# A search among crystals of space group I4/mmm that contain copper for a prescribed mean nearest-neighbour distance

Sequential LDA calculations in SIESTA are used to identify, among 12 crystals of space group I4/mmm that contain copper, a crystal with a mean nearest-neighbour distance of 2.60 Å within 0.02 Å.

The candidates and their known mean atomic mass:

| candidate | mean atomic mass (u) |
|---|---|
| SrCu2S2 | 55.77 |
| NaCuO | 34.18 |
| Sr2CaCu2Bi2O8 | 59.22 |
| Zn3Cu2Cl2O4 | 41.65 |
| Cs2CuCl4 | 67.31 |
| SrCu2Ge2 | 71.99 |
| SrCu2Si2 | 54.18 |
| Ca2CuCl2O2 | 35.23 |
| Ca3Cu2Cl2O4 | 34.75 |
| ScCu2 | 57.35 |
| CuPb2Cl2O2 | 82.98 |
| Sr2MgCu2Bi2O8 | 58.17 |

The selection is guided by earlier results for crystals of space group I4/mmm that contain copper: in these, mean atomic mass and mean nearest-neighbour distance mostly increase together.

1. The first candidate, Ca2CuCl2O2, gives a mean nearest-neighbour distance of 2.28 Å.
2. The value falls short of the target. ScCu2, whose mean atomic mass is higher at 57.35 u, is calculated next. It gives 2.60 Å.

This crystal meets the criterion. The search ends after two runs.